# Search over biaxial strain in the (010) plane for a target strain normal to the plane of TaNbIn2O8 (P2)

Target: a strain normal to the plane of 1.1 % for TaNbIn2O8 (P2), within 0.2 %. Parameter: biaxial strain in the (010) plane. Method: PET-OMAD-S in UPET. Calculations are available only at the following settings: -1.5, -0.75, +0.75 and +1.5 %.

Run 1 at −1.5 % gives 1.7 %. So far the value is too high. It is known that a crystal that is stretched in a plane usually gets thinner across it. The next setting is therefore −0.75 %, which gives 0.8 %. The search ends without a match. Between the adjacent settings −1.5 % and −0.75 % the result crosses the target of 1.1 %, yet both results lie outside the tolerance. Best result: 0.8 %, at −0.75 %. Estimated setting for 1.1 % by linear interpolation: about −1.00 %.